## The strain along [1-100] under uniaxial stress at which Al2GaAs3 (P3m1) reaches a chosen volume per atom

I looked for the strain along [1-100] under uniaxial stress at which Al2GaAs3 (P3m1) has a volume per atom of 22.32 Å³, allowing 0.02 Å³ either way, using LDA in GPAW 26.7.0. The calculations can only be carried out at -1.6, -0.8, 0, +0.8 and +1.6 %, so the answer is limited to these settings.

A first run at −0.8 % gave a value of 22.28 Å³. It is known that stretching a crystal usually gives it more volume. As the value was too low, the next run used 0 %, and the result was 22.37 Å³. No setting meets the requirement. The target of 22.32 Å³ lies between the results for −0.8 % and 0 %, which are neighbouring settings, but neither result is within the tolerance. The closer of the two is −0.8 %, with 22.28 Å³. A straight line between the two results reaches 22.32 Å³ at about −0.44 %.